At which biaxial strain in the (001) plane does the mean nearest-neighbour distance of Al3Ga3AsN5 (Cm) reach 1.9730 Å, within 0.0009 Å? Calculations with MACE-MPA-0 in MACE are used to answer this question. Within this study, a crystal can be computed at -1, 0, +1 and +2 % only.

A first calculation at 0 % yields 1.9797 Å. It is well established that stretching a crystal usually moves its atoms apart. As the current result was too high, the setting −1 % was the sensible next choice, and it returned 1.9729 Å. That is close enough to the target of 1.9730 Å, so the search stops after two runs. For exactly 1.9730 Å, interpolation between the runs gives a setting of about −0.99 %.